We want the share of P replaced by As at which AlP (wurtzite) has a mean nearest-neighbour distance of 2.4831 Å, within 0.0050 Å. To find it, runs are made with PET-OMat-S in UPET 0.3.1. The choice of settings is limited to 0, 33.3, 66.7, 83.3 and 100 %, and no further values can be calculated.

The first run, at 33.3 %, gives 2.3990 Å. That is too low, and one run does not show which way to go, so a second run is made at 0 %. It gives 2.3827 Å. Going in that direction made matters worse. A run at 66.7 %, on the other side, gives 2.4159 Å.

The direction was right, but the step fell short, so we continue to 83.3 %. The result is 2.4415 Å. We are closer but not yet there. A run further on, at 100 %, yields 2.4801 Å. This is within the tolerance of the target, and the search is complete.